The biaxial strain in the (001) plane at which NaHO (Cmcm) reaches a target minimum direct gap

At which biaxial strain in the (001) plane does the minimum direct gap of NaHO (Cmcm) reach 2.815 eV, within 0.020 eV? PBEsol calculations in SIESTA answer this. Runs are possible at 0, +1.5, +3 and +4.5 %, and at no other setting.

The first run, at 0 %, gives 2.945 eV. We start at the end of the available settings, and the value comes out too high. The remaining settings all lie on one side, so we take +1.5 % next and find 2.824 eV. The result meets the target 2.815 eV within the tolerance, and we stop here after two runs.